Finding a crystal with a given band gap among crystals that contain tantalum

Exercise: which of 9 crystals that contain tantalum has a band gap of 1.11 eV, within 0.10 eV? The band gap is calculated with PBEsol in SIESTA, one candidate at a time. Each candidate's formation energy is known from earlier calculations and is shown in the table.

```
candidate,structure,formation energy (eV/atom)
TiTaAl9W,Fmm2,-0.31
TaAlO4,P2/c,-3.08
TaNbC,P-3m1,-0.63
TaAl3O7,C222_1,-2.71
Ta2N,R-3m,-1.00
TiTa2Nb2N5,C2/m,-1.54
Ba2ScTaO6,Pmm2,-3.40
NaLiTa2O6,R32,-2.90
TaFeO4,I-4m2,-2.29
```

Among crystals that contain tantalum, a higher formation energy mostly goes with a smaller band gap. This is known from earlier results, and it guides our choice.

The first candidate is TiTaAl9W. Its band gap comes out as 0.00 eV. This is too low. So we pick a crystal with a lower formation energy: Ta2N, with -1.00 eV/atom. It gives 0.00 eV. The result lies below the target. So we turn to TiTa2Nb2N5, which has a lower formation energy of -1.54 eV/atom. Its value is 0.00 eV. We are too low. A crystal with a lower formation energy should help. TaFeO4 has -2.29 eV/atom and gives 1.07 eV. For TaFeO4 we get 1.07 eV. This is close enough to 1.11 eV. In total we made four runs.